# Matching a set volume per atom: survey of crystals of three elements

The task is to find which of 9 crystals of three elements has a volume per atom of 13.78 Å³, to within 0.70 Å³. The volume per atom is calculated for one candidate at a time with PBE+D4 in VASP 6.6.1.

The candidates and their known mean atomic masses are listed below.

```
candidate          mean atomic mass (u)
Cd2BrCl3 (P3m1)                      69
NaLi2Sb (Heusler)                    40
Bi6Te5Se (P3m1)                     164
InBP2 (P-4m2)                        47
Al5AuS8 (F-43m)                      42
GaAl3N4 (P-4m2)                      26
Sb6Te5Se (P3m1)                     121
Ba2CaN2 (I4/mmm)                     69
GaInN2 (P-4m2)                       53
```

The selection draws on earlier results for crystals of three elements, in which a higher mean atomic mass has mostly been accompanied by a larger volume per atom. Starting with Bi6Te5Se, the volume per atom comes out at 32.85 Å³. The value exceeds the target. We therefore moved to GaInN2, whose mean atomic mass is lower at 53 u, and obtained 13.43 Å³. This is the crystal sought, and the search ends after two runs.